Screening crystals that contain indium by effective hole mass

I searched 16 crystals that contain indium for an effective hole mass of 0.24 mₑ, with a tolerance of 0.01 mₑ, calculating one candidate at a time with PBEsol+D3 in SIESTA. From earlier calculations I already had the band gap of each candidate:

| candidate | structure | band gap (eV) |
|---|---|---|
| AlInAs2 | R3m | 0.67 |
| In3AsP2 | Imm2 | 0.36 |
| AlIn2N3 | P3m1 | 0.39 |
| Al3InHg2Te8 | C2 | 0.92 |
| ZnIn2SnO6 | R3 | 1.02 |
| In2SeS | R3m | 0.43 |
| AlIn3Hg2Te8 | C2 | 0.69 |
| In8SeS7 | Cm | 0.43 |
| AlIn4SbAs3P | P1 | 0.31 |
| In4Se3S | C2/m | 0.40 |
| AlIn4AsP4 | Cm | 0.87 |
| GaIn3Se3S | P3m1 | 0.33 |
| AlIn4SbAs2P2 | C2 | 0.48 |
| Ga2In2Se3S | P3m1 | 0.38 |
| AlIn2N3 | Cmc2_1 | 0.75 |
| Al2InAsP2 | I-4m2 | 1.44 |

In earlier results for crystals that contain indium, the ones with a larger band gap mostly had a larger effective hole mass, which is what I used here.

The first candidate is AlIn4SbAs2P2, and its effective hole mass comes out as 0.09 mₑ. That is too low. The next candidate has a larger band gap. It is AlInAs2, at 0.67 eV, and it gives 0.12 mₑ. A straight line through the last two results puts the target at a band gap of about 1.43 eV. Of the candidates left, Al2InAsP2 comes nearest with 1.44 eV, and it gives 0.24 mₑ. That matches 0.24 mₑ, so this is the crystal I was after, found in three runs.